Which of 11 crystals of space group Pm-3m has an electronic permittivity of 2.2, within 0.1? We calculate the electronic permittivity for one candidate at a time, with PBE in VASP. For each candidate, the band gap comes from earlier calculations. They are listed here.

| candidate | band gap (eV) |
|---|---|
| Ca3PbF8 | 5.1 |
| K8Te3Se | 2.0 |
| Ca3MgF8 | 6.4 |
| Ba4Se3S | 2.1 |
| Ca3PI3 | 1.3 |
| K3TlCl4 | 3.5 |
| Mg3PbF8 | 4.2 |
| Ca3CdF8 | 4.9 |
| Ba3PbF8 | 5.4 |
| Na4Br3F | 4.2 |
| Sr3PbF8 | 5.2 |

Earlier results give a useful hint, at least for crystals of space group Pm-3m. The band gaps and electronic permittivities mostly move in opposite directions. So a candidate with a larger band gap likely has a lower electronic permittivity. First up is Ca3CdF8, with an electronic permittivity of 2.4. To bring the value down, we need a larger band gap. Sr3PbF8 has 5.2 eV and gives 2.5. The result for Sr3PbF8 moved away from the target, against the rule of thumb. So the band gap is not all that counts. The search goes on. To bring the value down, we need a larger band gap. Ba3PbF8 has 5.4 eV and gives 2.6. Against expectation, Ba3PbF8 moved the value away from the target. The band gap is only part of the story. We keep looking. To bring the value down, we need a larger band gap. Ca3MgF8 has 6.4 eV and gives 2.2. This is the crystal the search was looking for.